# Which biaxial strain in the (001) plane gives Ta3Al3N8 (Pm) the density I wanted

At what biaxial strain in the (001) plane does Ta3Al3N8 (Pm) reach a density of 6.63 g/cm³, within 0.01 g/cm³? I worked it out with PBEsol calculations in VASP. I can only run the calculations at -1.5, -0.75, 0, +0.75 and +1.5 %, so the answer has to come from one of those settings.

First I tried 0 %. That gives 6.58 g/cm³. At this point the value is too low. Since stretching a crystal usually lowers its density, I moved to -0.75 %, which gave 6.63 g/cm³. That is within the tolerance, so I stopped there.